At which pressure does the mean nearest-neighbour distance of AlRu3W3Si2 (P-62m) reach 2.4659 Å, within 0.0010 Å? This is answered with PET-OMat-S calculations in UPET. Calculations can be carried out only at the following settings: 0, 2, 4 and 8 GPa.

The search starts at 0 GPa, which gives 2.4721 Å. Physically, pressure usually brings the atoms closer together. The value so far being too high, the next run uses 4 GPa and produces 2.4607 Å. Using a straight line through the last two runs, the estimate is about 2.2 GPa. The nearest setting, 2 GPa, yields 2.4663 Å. The search is complete, since this value is within the tolerance.